Which of 13 crystals that contain gallium has a formation energy of −1.994 eV/atom, within 0.100 eV/atom? The formation energy is calculated for one candidate at a time with SevenNet-0 in SevenNet 0.13.0.

The table below lists the mean atomic masses of the candidates, which are already known.

| candidate | structure | mean atomic mass (u) |
|---|---|---|
| LaGaSe3 | R3c | 89.11 |
| Ti2GaCuO6 | R3 | 32.50 |
| MgZnGa4O8 | F-43m | 35.47 |
| Ga3AsP2 | P3m1 | 57.67 |
| KGaF4 | I4/mcm | 30.80 |
| RbGaCuN2 | P-4m2 | 49.35 |
| Ga3Sb2P | P3m1 | 80.61 |
| TiGaO3 | R3c | 33.12 |
| Ga3SbAs2 | Cm | 80.13 |
| Al3GaSbAs3 | Ima2 | 62.15 |
| Al2GaBSb4 | P3m1 | 77.69 |
| AlGaSbAs | Pmm2 | 73.35 |
| BeGaPt2 | Heusler | 117.22 |

Earlier work on crystals that contain gallium shows a common tendency. Those with the higher mean atomic mass mostly also have the higher formation energy. The next candidate is chosen with this in mind. The search starts with Al2GaBSb4. The result is 0.092 eV/atom. Since the value is too high, the next candidate should have a lower mean atomic mass. For KGaF4 (30.80 u), the result is −2.595 eV/atom. A linear estimate gives a mean atomic mass of about 41.29 u for the target. Of the candidates left, MgZnGa4O8 lies closest, at 35.47 u. It gives −1.988 eV/atom. The result falls within the tolerance around the target. This crystal is therefore the one looked for, found after three runs.